In this exercise we ask at which share of S replaced by Te the volume per atom of Li2S (antifluorite) reaches 22.13 Å³, within 0.40 Å³. We answer the question with PET-OMAD-S calculations in UPET. For this task, the runs have been set up at 0, 25, 75 and 100 % and at no other settings.

A first run at 25 % gives a value of 16.76 Å³. Because the result is too low and a single run says nothing about the direction, we add a run at 75 %. The result is 20.38 Å³. If we draw a straight line through the two most recent results, it meets the target near 99 %. We therefore run at 100 %, the closest setting we can use, and get 22.33 Å³. Since the value now falls within the tolerance, no further runs are needed, and the search finishes after three runs.